**Screening crystals of space group I-4m2 by band gap**

Of 10 crystals of space group I-4m2, we looked for one with a band gap of 2.905 eV to within 0.040 eV, calculating the band gap with PBE in the unnamed code for one candidate at a time. Values of mean nearest-neighbour distance for all candidates were already available from earlier calculations:

| candidate | mean nearest-neighbour distance (Å) |
|---|---|
| Zn5TeSe4 | 2.5095 |
| Tl5BiSb4 | 2.9544 |
| Al5BiSb4 | 2.7075 |
| LaTa2CuO7 | 2.0339 |
| Ga5BiSb4 | 2.7049 |
| Y2ScInN4 | 2.3307 |
| Zn3TeS2 | 2.4318 |
| LuNbGe2O8 | 1.8333 |
| Ga3BiAs2 | 2.5621 |
| In5BiSb4 | 2.8860 |

Among crystals of space group I-4m2, earlier results had shown that the band gap was mostly smaller where the mean nearest-neighbour distance was larger. We used this to pick candidates.

The search began with Ga3BiAs2, at 0.000 eV.

To bring the value up, we picked LuNbGe2O8, with a smaller mean nearest-neighbour distance of 1.8333 Å, and obtained 2.896 eV.

With this result the crystal was identified, and the search was complete.